### Locating a prescribed defect formation energy within tungsten vacancies

Which of 16 tungsten vacancies has a defect formation energy of 5.121 eV, within 0.070 eV? The defect formation energy is calculated with r2SCAN+D3(BJ) in VASP 6.6.1, one candidate at a time.

Earlier calculations give the outward shift of the neighbours of each candidate:

```
candidate	crystal structure	defect	mean outward shift of neighbours (Å)
W2Mo2Se3S5	P3m1	W vacancy (site 1 of 2), cell of 35 atoms	0.080
W4Se3S5	Cm	W vacancy (site 1 of 4), cell of 23 atoms	0.018
NbW2MoS8	Pmm2	W vacancy (site 1 of 2), cell of 23 atoms	0.041
TaWS4	P-6m2	W vacancy, cell of 23 atoms	0.055
W2Se3S	P3m1	W vacancy (next to 6 Se), cell of 23 atoms	-0.018
WSeS	Pm	W vacancy (next to 2 S and 4 Se), cell of 23 atoms	-0.007
NbW3Se6S2	P3m1	W vacancy (site 1 of 3), cell of 35 atoms	0.006
WMoSe3S	P3m1	W vacancy, cell of 23 atoms	-0.016
W3MoS8	Pmm2	W vacancy (site 2 of 3), cell of 23 atoms	0.019
TaW3S8	Pmm2	W vacancy (site 3 of 3), cell of 23 atoms	0.038
WMoS4	P-6m2	W vacancy, cell of 23 atoms	0.019
W4TeS7	P3m1	W vacancy (site 3 of 4), cell of 35 atoms	0.069
TaWSeS3	P3m1	W vacancy, cell of 23 atoms	0.026
TaWTeS3	P3m1	W vacancy, cell of 23 atoms	-0.096
WMoTeSe3	P3m1	W vacancy, cell of 23 atoms	0.002
NbW3SeS7	P3m1	W vacancy (site 1 of 3), cell of 35 atoms	0.009
```

The search is guided by earlier results for tungsten vacancies, in which a larger outward shift of the neighbours mostly came with a higher defect formation energy.

The calculation for the W vacancy in NbW3SeS7 comes first and yields 5.643 eV. The value is too high. The candidate the W vacancy in W2Se3S has a smaller outward shift of the neighbours, −0.018 Å, and its result is 5.056 eV. With this result inside the tolerance, the crystal is identified and the search is complete after two runs.